# Crystals that contain potassium: looking for a suitable band gap

Among 16 crystals that contain potassium, the aim was to find one whose band gap is 2.308 eV, give or take 0.200 eV. Each candidate was calculated in turn with PBE0, using VASP. These calculations start from structures relaxed earlier with r2SCAN. The table below lists each candidate together with its mean atomic mass, known beforehand.

| candidate | mean atomic mass (u) |
|---|---|
| K2SeBr6 (Fm-3m) | 71 |
| KBiS2 (R-3m) | 78 |
| K2Na2Cl2O (I4/mmm) | 30 |
| RbKNb2O6 (P4/mmm) | 41 |
| Rb2KBi (F-43m) | 105 |
| K3Bi (Fm-3m) | 82 |
| KLaHfTiO6 (F-43m) | 50 |
| K2Na2I2O (I4/mmm) | 56 |
| KCl (rock salt) | 37 |
| K3Ta2NbB2O12 (Amm2) | 39 |
| RbK2Bi (Heusler) | 93 |
| K4Na4ICl3O2 (Amm2) | 37 |
| CsRbK2Nb4O12 (I4/mmm) | 43 |
| K3ScCl4F2 (I4/mmm) | 34 |
| K2ICl (P4/mmm) | 60 |
| K4Na4I3ClO2 (Amm2) | 50 |

I chose candidates with one trend in mind: in earlier results for crystals that contain potassium, those with a higher mean atomic mass tend to have a smaller band gap.

The search began with K2Na2I2O, giving 3.429 eV. That is too high, so the next candidate had a higher mean atomic mass: K2SeBr6, at 71 u. It gave 3.118 eV. Being above the target, this pointed towards a higher mean atomic mass, so I took K3Bi next, with a mean atomic mass of 82 u, and got 1.328 eV. A straight line through the last two results puts the target at a mean atomic mass of about 76 u. Of those left, KBiS2 comes nearest with 78 u, and it gave 2.853 eV. I've come to the end of the search without finding a match. Going by the results so far and the rule we've been searching by, the crystal we want should have a mean atomic mass between 78 u and 82 u, but none of the candidates I haven't yet tried falls in that range. Over four runs in all, the nearest I got was KBiS2, at 2.853 eV.